The task is to find, among 8 crystals of space group I4/mmm, one whose Debye temperature equals 173 K to within 10 K. Candidates are calculated one after another with MACE-MPA-0, using MACE. Each candidate's mean nearest-neighbour distance is known from earlier work of this kind and is shown in the following table.

```
candidate   mean nearest-neighbour distance (Å)
Hf4VC5                                   2.2148
K5Sr2Sb3                                 3.5457
AgHg4Pd4                                 2.8421
CsMn2B2                                  2.3422
Sr3Rh2O7                                 2.1460
Y2InPb5                                  3.4209
La2YO2                                   2.6973
MnCo4Ni2Pt                               2.5430
```

In crystals of space group I4/mmm, as earlier calculations show, a larger mean nearest-neighbour distance mostly coincides with a lower Debye temperature. The search takes this tendency as its guide.

1. The search starts with MnCo4Ni2Pt, which gives 461 K.
2. Too high, then. Moving to a larger mean nearest-neighbour distance leads to K5Sr2Sb3 (3.5457 Å), for which the calculation returns 172 K.

The search is complete: K5Sr2Sb3 gives 172 K, close enough to 173 K. In total, two runs were needed.